This search looks for the pressure at which the lattice parameter a of Zr2Si3Sn2C3 (P3m1) equals 3.195 Å, to within 0.004 Å. All runs are done with r2SCAN in VASP. Only 0, 2, 4 and 6 GPa are possible as settings for the runs.

A first run at 0 GPa gives 3.203 Å. The current result is too high, and pressure usually shortens the lattice parameters. The search therefore continues with 4 GPa, which gives 3.164 Å. The target lies between the results at 0 GPa and 4 GPa, so the next run is at 2 GPa, between them. It gives 3.183 Å. Among the available settings, none hits the target. The results for 0 GPa and 2 GPa bracket 3.195 Å, and these two settings are neighbours. The better of them is 0 GPa, with 3.203 Å. By linear interpolation, the target would be reached at roughly 0.8 GPa.